## Matching a required minimum direct gap within crystals of three elements

I want to find which of the 8 crystals of three elements reaches a minimum direct gap of 1.716 eV, within 0.040 eV. To answer this I calculate one candidate at a time with SCAN in VASP. The geometries come from an earlier relaxation with r2SCAN+rVV10.

For each candidate I already have the mean atomic mass:

| candidate | mean atomic mass (u) |
|---|---|
| GaBN2 (P-6m2) | 27 |
| Sn2TeSe (Pmn2_1) | 111 |
| PdGeS3 (C2/m) | 55 |
| AlGeTe3 (P-31m) | 96 |
| WMoTe4 (P-6m2) | 132 |
| CdSnO2 (Pmn2_1) | 66 |
| Pb2TeSe (Pmn2_1) | 155 |
| GeSnSe2 (P4mm) | 87 |

Earlier results for crystals of three elements show that those with a higher mean atomic mass mostly have a smaller minimum direct gap. This relation guides the choice among the candidates.

The first candidate is AlGeTe3, with a minimum direct gap of 1.403 eV. Since the result is below the target, I picked a crystal with a lower mean atomic mass: PdGeS3, at 55 u. It gives 1.737 eV. That is within tolerance of the target, so this is the crystal the search was for.